The goal is to find, among 8 crystals that contain selenium, a crystal with a mean nearest-neighbour distance of 2.983 Å. A deviation of 0.030 Å is accepted. The mean nearest-neighbour distance of each candidate is computed separately with PBEsol in the unnamed plane-wave code. The following table gives the mean atomic mass of all candidates. These values were available before the search.

\begin{tabular}{lr}
\hline
candidate & mean atomic mass (u) \\
\hline
CaSeO4 (I4\_1/a) & 30.5 \\
Zn2SeS (C2/m) & 60.4 \\
TiSeO (half-Heusler) & 47.6 \\
ZnPb6Se7 (R-3m) & 133.0 \\
Zn4Te3Se (Pm) & 90.4 \\
TiZnCu2Se2S2 (Aem2) & 57.8 \\
AlGa2InSe6 (R3) & 75.5 \\
Si3GeSeN4O (P1) & 30.8 \\
\hline
\end{tabular}

Earlier results for crystals that contain selenium show that those with a higher mean atomic mass mostly have a larger mean nearest-neighbour distance. This trend guides the choice of candidates. Candidate one is Zn4Te3Se. Its calculated mean nearest-neighbour distance is 2.535 Å. The target is higher than this result. A candidate with a higher mean atomic mass is therefore chosen. ZnPb6Se7, at 133.0 u, gives 2.973 Å. This crystal meets the requirement. The search ends after two runs.